Finding the biaxial strain in the (001) plane that gives La3InN (Pm-3m) the wanted minimum optical phonon frequency

Target: a minimum optical phonon frequency of 40.40 cm⁻¹ for La3InN (Pm-3m), within 0.60 cm⁻¹, to be reached by adjusting the biaxial strain in the (001) plane. Runs use MACE-MPA-0 in MACE 0.3.16. Possible settings: -3, -2, -1 and 0 % only.

Starting at 0 %: 43.39 cm⁻¹. First run at an end of the range: too high. Remaining settings all lie on one side, and −1 % is next, with 41.58 cm⁻¹. A linear estimate from the last two runs points to about −1.7 %. The closest available setting, −2 %, gives 38.60 cm⁻¹. No available setting gives 40.40 cm⁻¹ within the tolerance. Between the neighbours −2 % and −1 % it would be reached at about −1.4 %, judging by a straight line through their results. Closest run: −1 %, 41.58 cm⁻¹.

The runs, in the sequence they were carried out:

\begin{tabular}{lr}
\hline
strain (\%) & min. optical phonon at Γ (cm⁻¹) \\
\hline
0 & 43.39 \\
-1 & 41.58 \\
-2 & 38.60 \\
\hline
\end{tabular}